Among 12 crystals of three elements, the aim is to find one with a maximum zone-centre phonon frequency without LO shift of 304.87 cm⁻¹, within 30.00 cm⁻¹, calculating one candidate at a time with r2SCAN in the unnamed code. The table below lists the mean nearest-neighbour distance of each candidate, taken from earlier calculations.

| candidate | structure | mean nearest-neighbour distance (Å) |
|---|---|---|
| Cu3SbTe4 | I-42m | 2.5963 |
| SnPb6S7 | R-3m | 2.9704 |
| Al2InN3 | P6_3mc | 1.9201 |
| TiAl2W | P4/mmm | 2.7461 |
| Zn3TeS2 | P3m1 | 2.3777 |
| La2Si2O7 | P2_1/m | 1.7582 |
| Cd2TeS | P4/mmm | 2.8897 |
| GeSb2Se4 | I-4m2 | 2.8183 |
| HfTiSi4 | F222 | 2.5796 |
| Al2CuRu | P4/mmm | 2.5644 |
| Al6Sb5P | Pmm2 | 2.5743 |
| Ga5InN6 | P3m1 | 1.9569 |

Earlier results for crystals of three elements show that those with a larger mean nearest-neighbour distance mostly have a lower maximum zone-centre phonon frequency without LO shift. This guides the choice among the candidates.

The first candidate is Cd2TeS, with a maximum zone-centre phonon frequency without LO shift of 168.25 cm⁻¹. To bring the value up, the next candidate is TiAl2W, whose mean nearest-neighbour distance is smaller at 2.7461 Å. The result is 319.85 cm⁻¹. This crystal is therefore the one that was sought.